Which of 8 crystals that contain gallium had a formation energy of -2.345 eV/atom, within 0.020 eV/atom? To find out, we calculated the formation energy of one candidate at a time, using PBE in VASP 6.6.1.

The following table shows the mean nearest-neighbour distance for each candidate, taken from earlier calculations.

```
candidate    structure  mean nearest-neighbour distance (Å)
Zn3Ga2Pt3           Pm                                 2.61
Al4GaIn2As7       Imm2                                 2.51
Al2GaNi4Ge      P4/mmm                                 2.51
Li2AlGaO4         C2/m                                 1.99
AlGaInAs3           Cm                                 2.51
LiGa2Ru        Heusler                                 2.63
Sc2AlGa2N5        I4mm                                 2.07
Ga2In5Sb7          R3m                                 2.80
```

We used a trend seen in earlier results for crystals that contain gallium: those with a larger mean nearest-neighbour distance mostly had a higher formation energy. This guided which candidate we picked.

The first candidate was Ga2In5Sb7, and its formation energy came out as -0.118 eV/atom.

Too high. We moved to a crystal with a smaller mean nearest-neighbour distance and chose Li2AlGaO4, at 1.99 Å. Its result was -2.342 eV/atom.

Since this matched the target of -2.345 eV/atom closely enough, we had found the crystal we wanted.